Screening crystals of space group Cmme for a chosen formation energy

The question here is which of 10 crystals of space group Cmme has a formation energy of -0.8127 eV/atom, within 0.0400 eV/atom. We calculate the formation energy one candidate at a time with MACE-MPA-0 in MACE 0.3.16.

From earlier calculations, we already know the mean nearest-neighbour distance of each candidate:

| candidate | mean nearest-neighbour distance (Å) |
|---|---|
| InAgO | 2.1727 |
| NbReW | 2.7079 |
| LiCuO | 1.8482 |
| TaNbW4 | 2.7511 |
| Al2CoCu | 2.4947 |
| InCuO | 2.0349 |
| SrSeS | 2.5433 |
| InAuO | 2.1626 |
| Mg3AsP | 2.6131 |
| Mg3CO | 2.2219 |

Earlier results for crystals of space group Cmme show that those with a larger mean nearest-neighbour distance mostly have a higher formation energy, and we use this to guide the choice. Starting with InAuO, the formation energy is -0.3329 eV/atom. The result exceeds the target. The next choice, LiCuO, has a smaller mean nearest-neighbour distance of 1.8482 Å and gives -1.1410 eV/atom. The linear estimate from the last two results is a mean nearest-neighbour distance of about 1.9759 Å. We take InCuO (2.0349 Å), the closest one left, and get -0.5407 eV/atom. Let's take stock after three runs. Going by the results so far and the rule we used to steer the search, the crystal we want should have a mean nearest-neighbour distance between 1.8482 Å and 2.0349 Å. None of the candidates we haven't tried yet falls in that window, so the search ends here without a match. The closest we got was InCuO, at -0.5407 eV/atom.